## Adjusting the volume per atom of Mg3Zn2CdO6 (Cm) by varying the strain along [010] under uniaxial stress

Which strain along [010] under uniaxial stress brings the volume per atom of Mg3Zn2CdO6 (Cm) to 12.88 Å³, within 0.01 Å³, was established by successive MACE-MPA-0 calculations with MACE. Calculations are available only at -3, -1.5, 0, +1.5 and +3 %, so the search is confined to these settings.

The value obtained at -3 %, the starting point, is 12.81 Å³.

Because stretching a crystal usually gives it more volume, a result that is too low points to the side of the range where -1.5 % lies, and the run at that setting gave 12.88 Å³. This lies within the tolerance, and the search ended there.